ReO3 (ReO3 type): setting the mean nearest-neighbour distance by pressure

The question is which pressure brings the mean nearest-neighbour distance of ReO3 (ReO3 type) to 1.8627 Å, within 0.0020 Å. Calculations with PBEsol in the unnamed plane-wave code answer it. Runs are possible only at 0, 5, 10 and 20 GPa.

Starting at 10 GPa yields 1.8514 Å.

So far the result is too low. Since pressure usually brings the atoms closer together, the next setting is 5 GPa. It gave 1.8620 Å.

The result lies within the tolerance. No further runs are needed.